Crystals that contain magnesium screened for a target Debye temperature

This entry records the search for a crystal, among 9 crystals that contain magnesium, with a Debye temperature of 465.9 K, within 10.0 K. The Debye temperature is calculated with AM05 in SIESTA 5.4.2, one candidate at a time.

For all candidates, the mean atomic mass is available in advance, as shown below.

```json
[
  {"candidate": "CsMg4As2P", "structure": "P4/mmm", "mean atomic mass (u)": 51.4},
  {"candidate": "NaMgBi", "structure": "P4/nmm", "mean atomic mass (u)": 85.4},
  {"candidate": "Mg3ZnSe4", "structure": "P-43m", "mean atomic mass (u)": 56.8},
  {"candidate": "Mg2Si", "structure": "antifluorite", "mean atomic mass (u)": 25.6},
  {"candidate": "Mg2ZnCdO4", "structure": "Pm", "mean atomic mass (u)": 36.3},
  {"candidate": "MgCd2Te3", "structure": "P6_3mc", "mean atomic mass (u)": 105.3},
  {"candidate": "Mg2SiSnO6", "structure": "Cm", "mean atomic mass (u)": 29.1},
  {"candidate": "MgIn2O4", "structure": "spinel", "mean atomic mass (u)": 45.4},
  {"candidate": "Mg3PbSe2S2", "structure": "Cmmm", "mean atomic mass (u)": 62.8}
]
```

The search is guided by earlier results for crystals that contain magnesium: in these, a higher mean atomic mass is mostly accompanied by a lower Debye temperature. Mg3PbSe2S2 is taken as the starting candidate, and its Debye temperature is found to be 325.5 K. This lies below the target. With its lower mean atomic mass of 36.3 u, Mg2ZnCdO4 is calculated next and gives 389.8 K. Too low. The search turns to Mg2Si, whose mean atomic mass of 25.6 u is lower, and finds 571.7 K. From the last two results, a linear estimate suggests a mean atomic mass of about 31.8 u. The nearest candidate still available is Mg2SiSnO6, with a mean atomic mass of 29.1 u. It returns 463.3 K. This is close enough to the target of 465.9 K, and the search concludes with this crystal after four runs.